This section searches 16 crystals that contain chlorine for a mean nearest-neighbour distance of 2.94 Å within 0.02 Å, calculating one candidate at a time with optB88-vdW in SIESTA.

The table below gives the known mean atomic mass of every candidate.

\begin{tabular}{lrr}
\hline
candidate & structure & mean atomic mass (u) \\
\hline
Rb5Br2Cl3 & Immm & 69.3 \\
Sc2Te2ICl & P3m1 & 84.6 \\
GaCdS2Cl & P2/m & 56.3 \\
TaBi2SbCl2 & P-6m2 & 131.9 \\
CoCl2 & R-3m & 43.3 \\
GeICl & Pnma & 78.3 \\
Ca2ZnCl6 & C2/m & 39.8 \\
NiICl & R3m & 73.7 \\
FeCl2 & R-3m & 42.2 \\
GeSnPb2Cl8 & P2/m & 74.1 \\
Na2SnCl6 & Fm-3m & 41.9 \\
TiFeCl6 & R3 & 39.6 \\
CsGeI2Cl & Pmm2 & 99.0 \\
RbNiCl3 & P6\_3/mmc & 50.1 \\
NbCl4 & C2/m & 46.9 \\
CuCl & P4/nmm & 49.5 \\
\hline
\end{tabular}

The selection relies on a trend found earlier for crystals that contain chlorine: a higher mean atomic mass mostly accompanies a larger mean nearest-neighbour distance.

Starting with TaBi2SbCl2, one obtains 3.01 Å.

Being above the target, the result points to a crystal with a lower mean atomic mass. For CsGeI2Cl, with 99.0 u, the calculation gives 2.95 Å.

This is the crystal that was looked for, and the search stops here.